At which biaxial strain in the (010) plane does the volume per atom of Cd2Hg2Te2SeS (Pmm2) come to 30.83 Å³? The tolerance is 0.04 Å³. Runs are done with PET-MAD-S 1.6 in UPET. The available settings are -2.25, -1.5, -0.75 and 0 %. No others can be run.

First setting -2.25 %. The value comes out as 30.57 Å³.

The result is too low. From physics, stretching a crystal usually gives it more volume. That points to -1.5 % as the next setting. -1.5 % gives 30.80 Å³. This lies within the tolerance. The search ends.